## Identification of a crystal with a given effective hole mass among crystals that contain hydrogen

This entry searches 14 crystals that contain hydrogen for an effective hole mass of 0.4 mₑ, allowing a deviation of 0.1 mₑ. Each candidate is calculated separately with PBE in Quantum ESPRESSO 7.5.

Earlier calculations provide the minimum direct gap for every candidate. These values are given in the following table.

```json
[
  {"candidate": "RbHO (Cmcm)", "minimum direct gap (eV)": 2.91},
  {"candidate": "InHO2 (Pmn2_1)", "minimum direct gap (eV)": 1.77},
  {"candidate": "KBe2BH2O3 (R32)", "minimum direct gap (eV)": 5.06},
  {"candidate": "CaHClO (P6_3mc)", "minimum direct gap (eV)": 5.28},
  {"candidate": "NaNb2HO6 (R3)", "minimum direct gap (eV)": 2.92},
  {"candidate": "Li4PH (I4_1/a)", "minimum direct gap (eV)": 1.67},
  {"candidate": "KInH2O2 (Amm2)", "minimum direct gap (eV)": 1.39},
  {"candidate": "Li4AsH (I4_1/a)", "minimum direct gap (eV)": 1.43},
  {"candidate": "LiH (rock salt)", "minimum direct gap (eV)": 2.98},
  {"candidate": "CaH2 (Pnma)", "minimum direct gap (eV)": 3.72},
  {"candidate": "Sc2GaH9 (P-3m1)", "minimum direct gap (eV)": 2.32},
  {"candidate": "RbH (rock salt)", "minimum direct gap (eV)": 2.92},
  {"candidate": "SrH2 (Pnma)", "minimum direct gap (eV)": 3.85},
  {"candidate": "TaNbH2O6 (R-3)", "minimum direct gap (eV)": 2.66}
]
```

The choice follows a trend seen in earlier results for crystals that contain hydrogen, in which a larger minimum direct gap mostly goes with a larger effective hole mass.

For Li4PH, the first candidate, the calculation yields 1.3 mₑ.

A smaller minimum direct gap is called for, as the last value was too high. For KInH2O2, with a minimum direct gap of 1.39 eV, the calculation gives 0.4 mₑ.

The search thus ends with this crystal, whose value matches the target of 0.4 mₑ within the tolerance.